Using MACE 0.3.16 with MACE-MPA-0, we look for the biaxial strain in the (0001) plane at which the volume per atom of Al2GeSnO6 (R3) comes to 10.47 Å³, to within 0.03 Å³. Runs are possible only at -1.2, 0, +1.2 and +2.4 %.

Starting at 0 % yields 10.64 Å³. It is known that stretching a crystal usually gives it more volume. With the current value too high, that points to −1.2 %, and the run there gives 10.46 Å³. This falls within the tolerance, so the search for 10.47 Å³ ends with two runs.